# Finding the biaxial strain in the (110) plane at which InCuSe2 (I-42d) reached the mean nearest-neighbour distance we wanted

What we set out to find was the biaxial strain in the (110) plane that brought the mean nearest-neighbour distance of InCuSe2 (I-42d) to 2.485 Å within 0.001 Å, using r2SCAN calculations in the unnamed code. Only the settings 0, +0.8, +1.6 and +2.4 % are admissible for the calculations.

To begin with we ran at 0 %, and the result was 2.472 Å. Since stretching a crystal usually moves its atoms apart, and our value was too low, we went to +1.6 % next. It came out at 2.485 Å. That was within the tolerance, so we stopped there.